The task: among 9 crystals of space group P-3m1 that contain oxygen, find one with a minimum direct gap of 2.14 eV, within 0.10 eV. Each candidate takes a PBEsol calculation in FLEUR MaX-R8.1, run one after another. The structures themselves were relaxed with LDA, not with the method used for the values.

For guidance we use the mean atomic mass, which is known for all candidates:

| candidate | mean atomic mass (u) |
|---|---|
| LaYSc2O6 | 41 |
| LaSc2BiO6 | 53 |
| Y2O3 | 45 |
| LaYO3 | 55 |
| La2O3 | 65 |
| Lu2O3 | 80 |
| ScInCu2O4 | 44 |
| ScGaCu2O4 | 38 |
| ScAlCu2O4 | 33 |

Earlier results show a rule for crystals of space group P-3m1 that contain oxygen: if the mean atomic mass is higher, the minimum direct gap is mostly larger too. The choice follows this rule.

1. Starting with Lu2O3, we get a minimum direct gap of 4.15 eV.
2. Since the value is too high, the next candidate has a lower mean atomic mass: LaYO3 with 55 u, giving 3.67 eV.
3. This lies above the target. A crystal with a lower mean atomic mass comes next, namely ScAlCu2O4 (33 u), and the result is 2.13 eV.

This crystal meets the target within the tolerance, and the search ends after three runs.